We look among 15 crystals that contain bismuth for one with an effective electron mass of 0.448 mₑ, within 0.020 mₑ. The effective electron mass is calculated for one candidate at a time, with revTPSS in VASP. Known values of band gap from earlier calculations:

| candidate | structure | band gap (eV) |
|---|---|---|
| Sr2NbBiO6 | I4/m | 1.97 |
| BiFeO3 | R3m | 0.90 |
| CsMgBi | P4/nmm | 0.67 |
| Bi2O3 | P-3m1 | 1.02 |
| YBi2ClO4 | P4/mmm | 1.37 |
| KMgBi | P4/nmm | 0.55 |
| LaAl2BiO6 | P-3m1 | 2.18 |
| Li2NbBiO6 | Fm-3m | 0.94 |
| K2NbBiO6 | Fm-3m | 0.48 |
| LiBiO3 | R-3c | 0.72 |
| KNaNbBiO6 | F-43m | 0.64 |
| LiBiO3 | R-3 | 1.28 |
| Na2NbBiO6 | Fm-3m | 0.80 |
| RbMgBi | P4/nmm | 0.48 |
| LaAl2BiO6 | I-42m | 2.58 |

Among crystals that contain bismuth, those with a larger band gap mostly have a larger effective electron mass, according to earlier results. The search uses this trend. The search begins with CsMgBi, which gives 0.093 mₑ. Since the value is too low, we try YBi2ClO4. Its band gap of 1.37 eV is larger. The result is 0.250 mₑ. Linear estimate: a band gap of about 2.25 eV. Nearest remaining candidate: LaAl2BiO6 (P-3m1), at 2.18 eV. Result: 0.437 mₑ. The result is close enough to 0.448 mₑ, so this is the crystal looked for.